Setting the band gap of Si2GeN4 (P2_1/m) by varying the strain along [001] under uniaxial stress

The strain along [001] under uniaxial stress at which the band gap of Si2GeN4 (P2_1/m) reaches 3.48 eV, within 0.01 eV, is sought by calculations with PBE in GPAW. Calculations are available for -0.5, 0, +0.5 and +1 % only.

A first run at 0 % gives 3.52 eV.

As the result is too high and its dependence on the setting is not yet known, -0.5 % is tried as a second point. It yields 3.55 eV.

The target is estimated at about +0.67 % by a straight line through the last two points. A run at +0.5 %, the nearest available setting, gives 3.48 eV.

This result lies within the tolerance, so no further runs are made.

The runs are summarised in the following table, in the order in which they were carried out.

| strain (%) | band gap (eV) |
|---|---|
| 0 | 3.52 |
| -0.5 | 3.55 |
| 0.5 | 3.48 |